This search asks which of 8 crystals of space group I-4 reaches an electronic permittivity of 8.60, within 0.20. We use PBEsol in VASP 6.6.1 and calculate one candidate at a time. We begin with what earlier calculations tell us: the band gap of every candidate, shown in the table below.

```
candidate    band gap (eV)
RbKTc2O8             3.503
Si4SnC5              1.535
K2BaGeO4             2.837
Si4GeC5              1.357
MgZnAlCuTe4          1.341
SnSiO4               3.254
YV2GaO8              1.826
Si4PbC5              1.840
```

A useful guide here comes from earlier results for crystals of space group I-4. In these, a larger band gap is mostly found together with a lower electronic permittivity, and we chose candidates accordingly.

We begin the search with K2BaGeO4 and obtain an electronic permittivity of 2.95.

That lies below the target, so we move to MgZnAlCuTe4, which has a smaller band gap of 1.341 eV. The calculation gives 8.47.

The calculation for MgZnAlCuTe4 gives 8.47, which meets the target. We needed two runs in all.